Our task is to find, among 12 crystals that contain lead, a crystal whose band gap equals 2.407 eV within 0.100 eV. Calculations with G0W0@PBE in VASP 6.6.1 are carried out for one candidate at a time. All structures entered the calculations in the form obtained from an earlier relaxation with PBEsol. The table below gives the mean atomic mass of every candidate, which is known beforehand.

```
candidate     structure  mean atomic mass (u)
Pb2SeS           P4/mmm                   131
SrTi2PbO6          Pmm2                    49
Ba2TiPbO6         Fm-3m                    63
Mg3PbSe4          P-43m                    74
SrTi2PbO6          P4mm                    49
HfTiPb2O6         Fm-3m                    74
MgPbN2             R-3m                    65
CaPbO2            P-6m2                    70
GePbSeS          Pmc2_1                    98
HfPdPb     half-Heusler                   164
HfAl2PbO6        P4/mmm                    54
BaSn2PbO6        P4/mmm                    68
```

The choice is guided by a tendency seen in earlier results for crystals that contain lead: a higher mean atomic mass mostly goes with a smaller band gap.

The first candidate is HfAl2PbO6. Its band gap comes out as 3.331 eV. As the result is too high, we proceed to Mg3PbSe4, whose mean atomic mass of 74 u is higher. The calculation gives 2.381 eV. This crystal is therefore the one sought, and the search ends here.